Here I determine, with PET-OMat-S calculations in UPET 0.3.1, the strain along [0001] under uniaxial stress at which AlAgO2 (R-3m) has a density of 6.146 g/cm³ within 0.007 g/cm³. I could only run the calculations at -3.6, -2.4, -1.2 and 0 %.

Starting at 0 %, I get 6.097 g/cm³. The value so far is too low. Since stretching a crystal usually lowers its density, I moved to −2.4 %, which gave 6.192 g/cm³. A linear estimate gives about −1.2 %. The nearest setting to that is −1.2 %, where the result is 6.146 g/cm³. With this, the search is done. The result is within the tolerance, and it took three runs.